Among 9 films that contain nickel, the task is to find one with an electron affinity of 5.72 eV, within 0.08 eV. Candidates were run with r2SCAN in VASP, one by one. Earlier calculations give the following values of mean nearest-neighbour distance for the candidates.

```
candidate          crystal structure                    film  mean nearest-neighbour distance (Å)
MgNiO2(001)                        –  8 Å, Ni at the surface                                2.061
KMgNiIO6(11-20)                 P312                   5.2 Å                                1.956
CaZrNi2Sb2(11-20)                R3m                   6.5 Å                                2.572
NiSi2P3(100)                    Imm2                   7.0 Å                                2.203
BaNiF4(010)                   Cmc2_1                  14.4 Å                                2.087
NiTeSe(11-20)                   P3m1                   3.7 Å                                2.363
HfNiSn(110)             half-Heusler                   4.3 Å                                2.464
ScNiSb(110)             half-Heusler                   4.3 Å                                2.429
NaNiO2(100)                     C2/m                   7.5 Å                                1.970
```

The choice is guided by earlier results for films that contain nickel. In these, crystals with a larger mean nearest-neighbour distance mostly have a smaller electron affinity. The search begins with NiSi2P3(100), which gives 5.38 eV. Below the target, so the search turns to a smaller mean nearest-neighbour distance. For BaNiF4(010), with a mean nearest-neighbour distance of 2.087 Å, the result is 4.06 eV. The result for BaNiF4(010) moved away from the target, against the rule of thumb, so the mean nearest-neighbour distance is not all that matters. The search continues. Since the value is too low, the next candidate should have a smaller mean nearest-neighbour distance. That is NaNiO2(100), at 1.970 Å, and it yields 5.56 eV. A straight-line estimate through the last two results lands at a mean nearest-neighbour distance of about 1.958 Å. Since KMgNiIO6(11-20), at 1.956 Å, is closest among the rest, it was run next and gave 5.69 eV. The search is finished: this is the crystal that was sought, found after four runs.